In this exercise we ask at which share of Ba replaced by Sr the mean nearest-neighbour distance of Ba2ZrSnO6 (P4/mmm) reaches 2.250 Å, within 0.002 Å. We answer the question with MACE-MPA-0 calculations in MACE 0.3.16. The set of possible settings is fixed: runs can be made at 0, 25, 50, 75 and 100 %, but not at any other value.

A first run at 100 % gives a value of 2.232 Å. Run one took an extreme setting and fell short. Settings on one side are all that is left. Trying 75 % gives 2.233 Å. The result improved but did not reach the target, so we continue to 25 %, where the calculation gives 2.257 Å. The linear estimate based on the last two runs is about 40 %. Since 50 % is the nearest setting we have, we run there and find 2.251 Å. That is close enough to the target of 2.250 Å, and the search stops after four runs.